Using MACE at the MACE-MPA-0 level, we search for the pressure at which TiTaCuRu (F-43m) attains a minimum optical phonon frequency of 119.3 cm⁻¹, to within 1.0 cm⁻¹. No settings other than 0, 2, 4 and 6 GPa were included in the calculations.

The search begins at 0 GPa, where the value is 91.2 cm⁻¹. The starting setting lay at the end of the available range and produced a value that was too low. Only settings on one side are thus admissible, and 2 GPa, tested next, gives 101.6 cm⁻¹.

A linear estimate based on the last two runs places the target near 5.4 GPa. The closest setting available is 6 GPa, which yields 119.1 cm⁻¹. The result agrees with 119.3 cm⁻¹ to within the tolerance, so the search ends here, after three runs in total.